Finding the share of In replaced by Hg that gives In4PN3 (Pmm2) a chosen lattice parameter c

The question is which share of In replaced by Hg brings the lattice parameter c of In4PN3 (Pmm2) to 5.16 Å, within 0.01 Å. Calculations with PBEsol in VASP answer it. Runs are possible only at 0, 6.25, 12.5 and 25 %.

The search starts at 6.25 %. The result is 5.26 Å. Too high. A probe at 25 % is needed to find the direction. It yields 5.40 Å. The result moved away from the target. So the search turns to 0 %, on the opposite side. The result is 5.15 Å. The value falls inside the tolerance. The search took three runs in all. An interpolation between the runs places an exact 5.16 Å at about 0.57 %.

The table lists every run described above, in the order made.

```
share replaced (%),c (Å)
6.25,5.26
25,5.40
0,5.15
```